## A density to order: choosing from crystals that contain antimony

The task: find among 12 crystals that contain antimony one whose density is 6.94 g/cm³, within 0.10 g/cm³. I worked through the candidates one at a time with PBE in VASP 6.6.1.

The table gives the mean atomic mass of each candidate, which I knew beforehand:

```
candidate,mean atomic mass (u)
Sb3Se (P6_3/mmc),111.1
In4Sb3As (P-43m),112.4
Ga3BSb2 (P-4m2),77.2
Al3GaSb4 (P3m1),79.7
InSbSeS2 (P3m1),75.9
AlIn3Sb2N2 (P4mm),80.4
Ge2Sb2Se (P4/mbm),93.6
YSb3As4 (Pm-3m),94.2
SbSe2 (P6mm),93.2
Sn2Sb (P6/mmm),119.7
GaRe2Sb3 (P6/mmm),134.6
CdSb2C (P-4m2),92.0
```

To pick the next candidate, I leaned on a pattern seen in earlier results for crystals that contain antimony: where the mean atomic mass is higher, the density is mostly higher as well.

I started with GaRe2Sb3, which gives 10.84 g/cm³. The value is too high, so the next candidate has a lower mean atomic mass: CdSb2C, at 92.0 u, giving 6.11 g/cm³. A linear estimate points to a mean atomic mass of roughly 99.5 u. Among the remaining crystals, YSb3As4 is closest at 94.2 u, and its result is 5.97 g/cm³. That step with YSb3As4 took me further from the target, which shows that the mean atomic mass is not everything. The search goes on. Falling short of the target, I turned to a crystal with a higher mean atomic mass, Sb3Se at 111.1 u. It gives 6.92 g/cm³. That meets the target of 6.94 g/cm³, so this crystal is the one.